For ZrTi3Si2Ge2 (Pm), I determine with r2SCAN calculations in VASP 6.6.1 the pressure at which the mean nearest-neighbour distance comes to 2.474 Å within 0.004 Å. Only the settings 0, 4, 8, 12 and 16 GPa could be computed, so the answer has to be chosen from among them.

The initial run at 8 GPa gives a value of 2.507 Å. At this point my result was too high. It is known that pressure usually brings the atoms closer together, so the next setting I chose was 16 GPa, and it yielded 2.473 Å. This matches the target of 2.474 Å within the tolerance, so I stopped the search after two runs.